**Looking for the thickness of a film with (010) faces that gives CaCl2 (Pnnm) the wanted band gap**

Task: tune the thickness of a film with (010) faces until CaCl2 (Pnnm) has a band gap of 5.920 eV, within 0.008 eV. All runs are r2SCAN in VASP 6.6.1. The available settings are limited to 6.5, 9.7, 13 and 16.2 Å, and the answer must be sought among these.

The first run, at 6.5 Å, gives 6.040 eV. Since the first run already used an extreme setting and its value was too high, the search can only move one way. 13 Å is next and gives 5.919 eV. This falls within the tolerance of the target, and the search ends after two runs.